For Cd4SeS3 (P3m1), the aim was to find the share of Se replaced by Te at which the lattice parameter a reaches 4.2699 Å, to within 0.0030 Å. The calculations were made with PET-OMat-S in UPET. Runs are possible only at the following settings: 0, 33.3, 66.7 and 100 %.

I began at 66.7 %, which gave 4.2931 Å. Since the value was too high and the direction was not yet known, I made a second run at 100 %, obtaining 4.3128 Å. A linear estimate from the last two runs places the target at about 27 %. I ran the nearest available setting, 33.3 %, and obtained 4.2705 Å. As this is within the tolerance, no further runs were needed. The search took three runs in total.

The runs described above are listed below in the order in which they were made.

| share replaced (%) | a (Å) |
|---|---|
| 66.7 | 4.2931 |
| 100 | 4.3128 |
| 33.3 | 4.2705 |